Question: at which strain along [100] under uniaxial stress does the band gap of K2PO3F (Pnma) reach 6.434 eV, within 0.006 eV? I answer it with HSE06@PBE calculations in GPAW 26.7.0. The geometries come from an earlier relaxation with r2SCAN. The settings available to me are -1.2, 0, +1.2 and +2.4 %, and no others.

I start at 0 %, which gives 6.470 eV. The value is above the target, but one point is not enough to know which way to go. At +2.4 % I get 6.392 eV. The linear estimate from the last two runs is about +1.1 %. Nearest setting available: +1.2 %. Result: 6.431 eV. That is within the tolerance, so I stop here after three runs.

For reference, here are all the runs, in the order I ran them.

| strain (%) | band gap (eV) |
|---|---|
| 0 | 6.470 |
| 2.4 | 6.392 |
| 1.2 | 6.431 |